Which of these 8 crystals that contain oxygen has a minimum direct gap of 6.44 eV, give or take 0.20 eV? One candidate at a time, r2SCAN+D3(BJ) calculations in VASP 6.6.1 answer that.

For all candidates, the mean atomic mass is known beforehand:

| candidate | structure | mean atomic mass (u) |
|---|---|---|
| Sc2CdSnO6 | P-3m1 | 41.7 |
| MgTiO3 | P4mm | 24.0 |
| ZnCdSn2O4 | P4mm | 59.9 |
| HgO | P3_221 | 108.3 |
| Hg2MoO4 | P2_1/c | 80.2 |
| Ca3AsPO8 | R3m | 27.2 |
| AuHO | Aem2 | 71.3 |
| H2O | P4_2nm | 6.0 |

Earlier results for crystals that contain oxygen show that those with a higher mean atomic mass mostly have a smaller minimum direct gap, which helps guide the choice. First up is Hg2MoO4, which gives 2.11 eV. That is too low, so a crystal with a lower mean atomic mass comes next: H2O, whose mean atomic mass is 6.0 u. It gives 6.47 eV. Close enough: this is the crystal that was wanted.